## Search over biaxial strain in the (001) plane for a target volume per atom in Ba3Zr2HfO9 (Cmmm)

Our aim was to locate the biaxial strain in the (001) plane at which Ba3Zr2HfO9 (Cmmm) has a volume per atom of 14.96 Å³, allowing a deviation of 0.02 Å³, and we did this through a series of PBE calculations in VASP. The calculations could only be carried out at -1, -0.5, 0, +0.5 and +1 %, so the answer has to be read from these settings.

We began at 0 % and obtained 15.08 Å³. Since stretching a crystal usually gives it more volume, and the value found so far was too high, the search shifted to -0.5 %, where the result was 14.97 Å³. The result matches the target of 14.96 Å³ within the tolerance, and with two runs made the search was finished.